**Screening crystals of four elements for a target longitudinal speed of sound**

Among 14 crystals of four elements, one is wanted with a longitudinal speed of sound of 5.46 km/s, give or take 0.20 km/s. The longitudinal speed of sound comes from MACE-MPA-0 calculations in MACE, run for one candidate at a time. Here are the candidates together with their volume per atom, as found in earlier calculations.

| candidate | structure | volume per atom (Å³) |
|---|---|---|
| Zr2HfVN4 | Cmmm | 11.397 |
| Zn2GaAgTe4 | I-42m | 30.764 |
| AlGa2As2P | Pm | 22.597 |
| ZrTiGe4O12 | C2 | 14.094 |
| In3AgSe2N2 | P-4m2 | 21.627 |
| TiAlCuAg | P4mm | 15.291 |
| LiSnNO | Pca2_1 | 13.499 |
| HfTiCN | P4mm | 11.137 |
| AgAuPd2Sn | P3m1 | 19.594 |
| CaZrMoO6 | P312 | 14.105 |
| GaIn2As2P | Imm2 | 26.532 |
| Zr2TiMoSi4 | Pm | 16.058 |
| BiSb2As5Te6 | Pm | 29.301 |
| TaNb7C4N4 | C2 | 11.305 |

In earlier results for crystals of four elements, the ones with a larger volume per atom mostly had a lower longitudinal speed of sound. This serves as a guide for the search. The first crystal calculated is In3AgSe2N2. Its longitudinal speed of sound is 4.08 km/s. Since the result is below the target, a crystal with a smaller volume per atom comes next. TiAlCuAg, at 15.291 Å³, gives 5.28 km/s. That is close enough to 5.46 km/s, which makes this the crystal the search was after.